Adjusting strain along [0001] under uniaxial stress to reach a chosen uniaxial stress for Mg2ZnO3 (P-3m1)

Aim: find the strain along [0001] under uniaxial stress at which Mg2ZnO3 (P-3m1) has a uniaxial stress of 2.460 GPa, within 0.400 GPa. The runs use rigid-ion Morse in LAMMPS 22 Jul 2025. The set-up allows -1.6, -0.8, +0.8 and +1.6 % only, so any answer has to come from one of these.

The first run, at +1.6 %, gives 4.446 GPa.
+0.8 % was chosen next because more stretching needs more tensile stress and the last value was too high. It comes out at 2.211 GPa.
That is near enough to 2.460 GPa. Search finished after two runs.
Exactly 2.460 GPa would fall at about +0.889 %, interpolating between the runs.